Finding the biaxial strain in the (001) plane for a set Drude plasma energy in TiC (rock salt)

This entry finds the biaxial strain in the (001) plane at which the Drude plasma energy of TiC (rock salt) reaches 3.752 eV, within 0.006 eV. Calculations with r2SCAN in the unnamed plane-wave code supply each value. Runs are possible at -1.2, 0, +1.2 and +2.4 % only.

The first run, at +2.4 %, gives 3.701 eV.

The first result, from a setting at the end of the range, lies below the target. The remaining settings all lie on one side, and the search picks 0 % from them. This run returns 3.797 eV.

The last two runs, joined by a straight line, point to about +1.1 %. The search takes +1.2 %, the nearest available, and obtains 3.756 eV.

This lies within the tolerance, so the search stops here.

For reference, the table lists each run in the order in which it was performed.

| strain (%) | Drude plasma energy (eV) |
|---|---|
| 2.4 | 3.701 |
| 0 | 3.797 |
| 1.2 | 3.756 |